This section finds the pressure that gives ZrB2 (P6/mmm) a volume per atom of 9.646 Å³. The tolerance is 0.020 Å³. PET-OMAD-S calculations in UPET 0.3.1 are used. The choice of setting is limited to 0, 2.5, 5, 7.5 and 10 GPa.

At 0 GPa, the first run gives 10.077 Å³. So far the value is too high. We know that pressure lowers the volume per atom. The search therefore moves to 5 GPa and obtains 9.858 Å³.

A straight line through the last two runs reaches the target at about 9.8 GPa. The nearest available setting is 10 GPa. It gives 9.653 Å³. That is close enough to 9.646 Å³. No further runs are needed.